Looking for the share of Si replaced by Cr that puts the density of states near the Fermi level of WSi2 (I4/mmm) at 0.131 states/eV per atom to within 0.020 states/eV per atom, using PBEsol calculations in the unnamed plane-wave code. The available settings are limited to 0, 5.56, 10 and 25 %, and the answer must be sought among these.

Run 1 at 25 % gives 0.566 states/eV per atom. Since the first run already used an extreme setting and its value was too high, the search can only move one way. 10 % is next and gives 0.311 states/eV per atom.

The last step went the right way but not far enough, so we went on to 5.56 %. It gives 0.252 states/eV per atom. Right direction, not far enough yet. Next is 0 %: 0.128 states/eV per atom. That matches 0.131 states/eV per atom within the tolerance. Search finished.

All runs so far, in the order we ran them:

| share replaced (%) | DOS within 0.4 eV of the Fermi level (states/eV per atom) |
|---|---|
| 25 | 0.566 |
| 10 | 0.311 |
| 5.56 | 0.252 |
| 0 | 0.128 |